The question addressed here is at which pressure the density of Mg3SbP (P3m1) reaches 3.46 g/cm³, within 0.02 g/cm³, and calculations with VASP at the PBEsol level are used to answer it. It should be kept in mind that the available settings are limited to 0, 2, 4 and 6 GPa.

The first run, at 0 GPa, gives 3.33 g/cm³.

The result so far was too low, and since pressure raises the density, the next run used 4 GPa, which gave 3.57 g/cm³.

A straight line through the last two runs reaches the target at about 2.2 GPa, and the nearest available setting, 2 GPa, gives 3.46 g/cm³.

This value is within the tolerance of the target, so no further runs were needed, and the search was complete after three runs.